Among 14 crystals of space group P3m1 that contain nitrogen, we want the one that reaches a density of 4.19 g/cm³, within 0.20 g/cm³. We compute the density with GFN1-xTB in tblite, one crystal after another.

For each candidate, the mean atomic mass is already known. Here it is:

```
candidate,mean atomic mass (u)
Ga6As5N,67
B4SbN3,26
B4AsN3,20
Ga2In3BN6,48
HfV5CN5,43
TiV2MoN4,38
ZnIn6SnN8,62
B4PN3,15
AlB3PN3,17
HfTi5CN5,42
B3SbAs2N2,42
B8PN7,13
Al6As3P2N,39
B5SbN6,22
```

Earlier results for crystals of space group P3m1 that contain nitrogen show that those with a higher mean atomic mass mostly have a higher density. We use that to pick which candidate to try. Our first calculation, for B4PN3, gives a density of 3.29 g/cm³. Too low. We move to a higher mean atomic mass and take B4SbN3, whose mean atomic mass is 26 u. It gives 4.81 g/cm³. The linear estimate from our last two results points to a mean atomic mass of about 22 u. We take B5SbN6, nearest at 22 u, and get 4.86 g/cm³. With B5SbN6, we move further from the target instead of closer. So mean atomic mass doesn't decide everything, and we go on. Since we're above the target, we try AlB3PN3, with its lower mean atomic mass of 17 u. It gives 3.18 g/cm³. If we draw a straight line through the last two points, the target sits near a mean atomic mass of 20 u. The closest remaining candidate is B4AsN3, at 20 u, and it gives 4.29 g/cm³. That is the one we want, so we stop the search after five runs.